# A search of crystals of space group P6/mmm that contain nickel for a specified elastic constant C33

The task was to identify which of 10 crystals of space group P6/mmm that contain nickel has an elastic constant C33 of 276.67 GPa within 4.00 GPa. The elastic constant C33 was computed successively for individual candidates with PET-OMat-S in UPET 0.3.1. Earlier calculations provide the mean nearest-neighbour distance for all candidates, as summarised below.

| candidate | mean nearest-neighbour distance (Å) |
|---|---|
| SmNi2Si3 | 2.5072 |
| PrNi2Si3 | 2.5264 |
| ThNi5 | 2.5131 |
| FeNiGe2 | 2.4686 |
| FeNiSn2 | 2.6515 |
| In2Ni3Au | 2.6223 |
| LaNi3Sn2 | 2.7052 |
| SrZrNi10 | 2.4727 |
| ScNi3B2 | 2.2015 |
| BaZrNi10 | 2.4810 |

The choice of candidates was guided by earlier results for crystals of space group P6/mmm that contain nickel, in which a larger mean nearest-neighbour distance mostly goes with a lower elastic constant C33.

The calculation for LaNi3Sn2, taken first, gives 207.14 GPa. As the result falls short of the target, we turned to a crystal with a smaller mean nearest-neighbour distance, namely ThNi5 (2.5131 Å), which yields 274.72 GPa. This crystal thus satisfies the target of 276.67 GPa within the tolerance and is the one sought.